This memo tracks a search through 11 crystals that contain nickel for a formation energy of 0.1260 eV/atom, within 0.0300 eV/atom. Each candidate is run separately with WC in SIESTA 5.4.2.

We already have the mean nearest-neighbour distance of every candidate from earlier calculations. The table sums it up.

```
candidate,structure,mean nearest-neighbour distance (Å)
CoNiSi4,R-3m,2.30
Fe2Ni,cubic Laves,2.41
NiRuSi4,R-3m,2.36
Rb2Ni3S4,Fmmm,2.46
NiAgO2,R-3m,1.98
NiRhRu2,Pmmm,2.54
FeNi3,Pmmm,2.46
TiNi2PtSi4,Pm,2.36
Ni2SiGe,P2_1/c,2.31
CoNiRu2,P2/m,2.51
Ni3Cu3Sn2,Pm,2.54
```

Within crystals that contain nickel, the formation energy is mostly higher when the mean nearest-neighbour distance is larger, based on earlier results. We lean on that here. Starting with NiRuSi4, we get a formation energy of -0.3635 eV/atom. The result is below target, so a larger mean nearest-neighbour distance is called for. NiRhRu2 has 2.54 Å and comes out at 0.1234 eV/atom. This is the crystal we were looking for, so the search stops after two runs.